## The density of MoTeS (R3m) as a function of the strain along [1-100] under uniaxial stress

Which strain along [1-100] under uniaxial stress brings the density of MoTeS (R3m) to 6.75 g/cm³, within 0.01 g/cm³, was established by successive r2SCAN+D3(BJ) calculations with the unnamed plane-wave code. Calculations are available only at -1, 0, +1 and +2 %, so the search is confined to these settings.

The first calculation, at 0 %, gives 6.71 g/cm³. It is known that stretching a crystal usually lowers its density. As the result so far was too low, the search continued with -1 %, yielding 6.75 g/cm³. This is close enough to the target of 6.75 g/cm³, and the search ended after two runs.